# Search over pressure for a given volume per atom of BN (zinc blende)

Using VASP with PBEsol, a series of runs is made to locate the pressure at which the volume per atom of BN (zinc blende) matches 5.78 Å³ to within 0.01 Å³. Only the settings 0, 2, 4, 6 and 8 GPa are available for these runs.

Run one is made at 0 GPa and gives 5.87 Å³. It is known that pressure lowers the volume per atom. With the present value too high, the search therefore moves to 2 GPa, which returns 5.84 Å³. Fitting a straight line to the last two results puts the target at roughly 6.0 GPa. The closest setting that can be used is 6 GPa, and it gives 5.78 Å³. That lies within tolerance of the target of 5.78 Å³, and the search stops after three runs.